The task is to find, among 16 crystals of space group P4/mmm, a crystal with a bulk modulus of 105.3 GPa, within 6.0 GPa. Candidates are calculated one after another with MACE-MPA-0 in MACE 0.3.16.

The volume per atom of each candidate is known from earlier calculations and is listed in the following table.

| candidate | volume per atom (Å³) |
|---|---|
| TiAlAg2 | 16.756 |
| Ti2NiRh | 14.307 |
| LiInPt2 | 15.976 |
| Ba3Hf2SnO9 | 14.797 |
| GaPd5P | 15.154 |
| Ta3Cr5 | 14.234 |
| CoPt | 13.527 |
| HfNbPb2O6 | 14.143 |
| Ti2SnPbO6 | 12.424 |
| CoRuMo2 | 13.991 |
| Ta3AlRu2 | 16.398 |
| TiRu2W | 14.521 |
| AuPt | 16.749 |
| LaPbBi2 | 31.598 |
| Zn2AgAu | 16.080 |
| V3Zn8Pt | 14.291 |

Since earlier results for crystals of space group P4/mmm show that a larger volume per atom mostly comes with a lower bulk modulus, the candidates are chosen with this in mind.

We begin with Ta3Cr5, which gives 234.1 GPa. The result exceeds the target. The next candidate therefore has a larger volume per atom: AuPt (16.749 Å³), which gives 175.1 GPa. Since the value lies above the target, TiAlAg2 follows, with its larger volume per atom of 16.756 Å³. It yields 104.8 GPa. The result falls within the tolerance, and the search among the crystals stops here after three runs.